# Tuning the mean nearest-neighbour distance of Sr2CaTi3O9 (Cmmm) by strain along [010] under uniaxial stress

We look for the strain along [010] under uniaxial stress at which the mean nearest-neighbour distance of Sr2CaTi3O9 (Cmmm) reaches 2.0753 Å, within 0.0010 Å, using LDA in VASP 6.6.1. The available settings are -2, -1, 0, +1 and +2 %, and runs are limited to these.

A first run at -1 % returns 2.0671 Å.

It is known that stretching a crystal usually moves its atoms apart. As the current value is too low, the search moves to 0 % and obtains 2.0760 Å.

This lies within the tolerance of the target, so the search ends after two runs.